**Selection by volume per atom among crystals that contain indium**

The volume per atom of 12 crystals that contain indium is computed candidate by candidate at the PBE+D3(BJ) level in VASP until a value of 27.4 Å³ within 0.6 Å³ is obtained. The mean atomic mass of each candidate, known beforehand, is listed below.

| candidate | structure | mean atomic mass (u) |
|---|---|---|
| GaIn5Bi5As | Pmm2 | 146.97 |
| InB5Sb3N3 | C2 | 48.01 |
| In2CdGeO6 | P-6m2 | 51.07 |
| In4TeSeS2 | P3m1 | 91.25 |
| GaIn2SeS3 | P3m1 | 67.79 |
| InB2As3 | P-6m2 | 60.20 |
| InAg | C2/m | 111.34 |
| AlInPCl | R3m | 52.06 |
| InN | P-6m2 | 64.41 |
| In2Cd2O5 | P-3m1 | 59.38 |
| GaIn3Te2Se2 | Cm | 103.42 |
| In2Te2S | R-3m | 103.38 |

Among crystals that contain indium, a larger volume per atom has mostly been found together with a higher mean atomic mass in earlier work. The selection is guided accordingly.

The search begins with In2Cd2O5, for which a volume per atom of 13.6 Å³ is calculated. A higher mean atomic mass is sought next because the value is too low, and InAg, with a mean atomic mass of 111.34 u, gives 20.5 Å³. The result lies below the target, and the next candidate is therefore GaIn5Bi5As, whose mean atomic mass is higher at 146.97 u. A value of 27.9 Å³ is obtained. This result is within the tolerance, so this crystal was identified as the one sought.